The transverse strain of MgS (rock salt) was to be brought to 0.65 %, within 0.06 %, by choice of the strain along [110] under uniaxial stress. The runs used r2SCAN in VASP. Runs were possible only at the following settings: -3, -1.5, +1.5 and +3 %.

A first run at +1.5 % gave −0.30 %. The value so far was too low. Since a crystal that is stretched in one direction usually shrinks across it, the next run used −1.5 %, which gave 0.31 %. The last two runs, joined by a straight line, met the target near −3.2 %. The next run used −3 %, as near as was available, and gave 0.64 %. With this the target was reached within the tolerance. The search took three runs in total.